Calculations with MS2 in GPAW determine at which pressure the lattice parameter c of HfB2 (P6/mmm) reaches 3.462 Å within 0.004 Å. The accessible settings are limited to 0, 4, 8, 12 and 16 GPa.

A first run at 0 GPa gives 3.483 Å. The value so far is too high. Since pressure usually shortens the lattice parameters, the next setting is 8 GPa, which gives 3.444 Å. A straight line through the last two runs reaches the target at about 4.3 GPa. The nearest available setting, 4 GPa, gives 3.463 Å. This is within tolerance of the target, and the search ends.